### Finding a target maximum atomic spin moment among crystals that contain chromium

The goal is a crystal with a maximum atomic spin moment of 0.9 μB. A deviation of up to 0.1 μB is accepted. There are 12 crystals that contain chromium to choose from. We calculate them one by one with PBE in CP2K. The crystal structures had been relaxed with PBEsol before these calculations. The table below gives the density of states near the Fermi level of every candidate. These values come from earlier calculations.

| candidate | structure | DOS within 0.2 eV of the Fermi level (states/eV per atom) |
|---|---|---|
| MnCrGeP | P3m1 | 0.80 |
| LaCrBiO | P4/nmm | 0.52 |
| BaYCrCuO5 | P4mm | 0.28 |
| CrMoN2 | R-3m | 0.52 |
| Nb2CrFe | P4/mmm | 0.73 |
| CrNiBi2O6 | R3 | 0.80 |
| Cr2AuBiO6 | Pmm2 | 0.32 |
| Ta2Cr3CN4 | Amm2 | 0.39 |
| CrGaP | P-62m | 0.69 |
| YCrAsS | P4/nmm | 0.23 |
| MnCrAsP | P3m1 | 0.72 |
| CrIn2FeCu4 | R-3m | 1.80 |

Among crystals that contain chromium, earlier results link a higher density of states near the Fermi level to a smaller maximum atomic spin moment in most cases. This guides the search.

First comes CrNiBi2O6. Its result is 0.0 μB. This is too low. So a crystal with a lower density of states near the Fermi level is next: LaCrBiO, with a density of states near the Fermi level of 0.52 states/eV per atom. It gives 3.3 μB. By a straight line through the last two results, the target needs a density of states near the Fermi level of about 0.72 states/eV per atom. We pick MnCrAsP, whose density of states near the Fermi level of 0.72 states/eV per atom is closest. It gives 2.5 μB. The value exceeds the target. A higher density of states near the Fermi level is called for. Nb2CrFe has 0.73 states/eV per atom and gives 1.0 μB. The crystal matches the target within the tolerance. The search ends.